We have 8 films with (001) faces and want one with an electron affinity of 5.8 eV, give or take 0.1 eV. The electron affinity is obtained from LDA calculations in VASP 6.6.1, for one candidate after another. For reference, the table below lists the band gap of every candidate, taken from earlier calculations.

\begin{tabular}{lrrr}
\hline
candidate & crystal structure & film & band gap (eV) \\
\hline
Ga2O3(001) & C2/m & 11.2 Å & 1.3 \\
BaCO3(001) & Pnma & 13.3 Å & 3.7 \\
MgO(001) & rock salt & 4.2 Å & 3.5 \\
MgF2(001) & rutile & 7.5 Å & 6.0 \\
SrCa2S3(001) & – & 9 Å, Ca at the surface & 2.3 \\
TaNO(001) & P2\_1/c & 7.6 Å & 1.7 \\
InCl(001) & – & 9 Å, In at the surface & 1.5 \\
SrS(001) & – & 9 Å, Sr at the surface & 2.2 \\
\hline
\end{tabular}

The choice is guided by what earlier results show for films with (001) faces, namely that a larger band gap mostly comes with a smaller electron affinity. We start with SrS(001), whose electron affinity comes out as 2.5 eV. The value is below the target, so we turn to a crystal with a smaller band gap. For Ga2O3(001), at 1.3 eV, the result is 5.8 eV. That matches 5.8 eV within the tolerance, so this crystal is the one sought, found after two runs.